The task is to find, among 10 crystals that contain indium, one whose band gap is 3.73 eV, within 0.07 eV. I calculate candidates one by one with PBE0@PBE in GPAW. The structures come from an earlier relaxation with PBEsol, not with the method used here. I start from the known mean atomic mass of the candidates, listed here.

```
candidate    structure  mean atomic mass (u)
GaInAsP           P3m1                    73
Al3Ga2InN6          Cm                    35
ZnIn2Se4           I-4                    87
Al2GaInN4        P-42m                    37
Al3Ga3In2N8         Pm                    39
In2CdSe4         I-42m                    94
Ba2InSbSe5      Cmc2_1                   101
AlIn3P4           Pmm2                    62
Al5InAs2P4          Cm                    44
In2Te5            I4/m                   124
```

Among crystals that contain indium, a higher mean atomic mass mostly goes with a smaller band gap, according to earlier results. That guides which candidate I try.

First comes In2Te5. Its band gap is 2.00 eV.

The value is too low. Next is AlIn3P4, with a lower mean atomic mass of 62 u, and it gives 2.57 eV.

That is too low, so I take a crystal with a lower mean atomic mass next: Al3Ga2InN6, whose mean atomic mass is 35 u. It gives 3.79 eV.

It falls within the tolerance, so this crystal is the one, found after three runs.